### Solution: choosing the strain along a shortest lattice vector under uniaxial stress that gives SnS2 (single layer) its wanted ionisation energy

For SnS2 (single layer), find the strain along a shortest lattice vector under uniaxial stress at which the ionisation energy comes to 6.71 eV within 0.01 eV. Each run is a calculation with WC in GPAW. The crystal structures were relaxed beforehand with another method, PBE. At settings other than -1.6, -0.8, 0, +0.8 and +1.6 %, no runs are possible.

The first run, at +1.6 %, gives 6.77 eV.

Result of the first run: too high, at an extreme setting. That leaves the settings on one side only. Next: +0.8 %, which gives 6.76 eV.

The last step went the right way but not far enough, so the next run is at 0 %, further on. It gives 6.75 eV.

Not far enough yet, so the search continues past the last setting to -1.6 %, with 6.66 eV.

The straight line through the last two points meets the target near -0.71 %. Next, then, is -0.8 %, with 6.71 eV.

Since this lies within the tolerance of the target value, no further runs are needed.